## Selecting from crystals of four elements by maximum zone-centre phonon frequency without LO shift

This record asks which of 10 crystals of four elements has a maximum zone-centre phonon frequency without LO shift of 719 cm⁻¹, to within 20 cm⁻¹. The maximum zone-centre phonon frequency without LO shift is calculated for one candidate at a time with MACE-MPA-0 in MACE 0.3.16. For each candidate, the mean nearest-neighbour distance is already known from earlier calculations and is given here.

```
candidate              mean nearest-neighbour distance (Å)
ScHg2SbO6 (Fm-3m)                                    2.164
Ti2Cu3RuW2 (I4mm)                                    2.598
TiTaNbN3 (I4mm)                                      2.115
LaSc2TiO6 (R3)                                       2.094
HfFeCoNi (P4mm)                                      2.586
Cu4SiGeO8 (I-4)                                      1.782
Y2ScAlN4 (R-3m)                                      2.275
GaAgAsCl (I2_12_12_1)                                2.451
TiSnPb2O6 (Imm2)                                     2.060
La2NiSiS6 (P4/mmm)                                   2.446
```

The choice was guided by earlier results for crystals of four elements: where the mean nearest-neighbour distance is larger, the maximum zone-centre phonon frequency without LO shift is mostly lower. The search begins with Ti2Cu3RuW2, whose maximum zone-centre phonon frequency without LO shift comes out at 241 cm⁻¹. With the result too low, the next choice is LaSc2TiO6, which has a smaller mean nearest-neighbour distance (2.094 Å). The calculation gives 576 cm⁻¹. Taking the last two results as points on a straight line places the target at a mean nearest-neighbour distance near 1.879 Å. With 1.782 Å, Cu4SiGeO8 is the nearest remaining candidate. It gives 749 cm⁻¹. The value is above the target, so TiSnPb2O6 is chosen for its larger mean nearest-neighbour distance of 2.060 Å. Its result is 721 cm⁻¹. That matches 719 cm⁻¹ closely enough, so the search stops after four runs.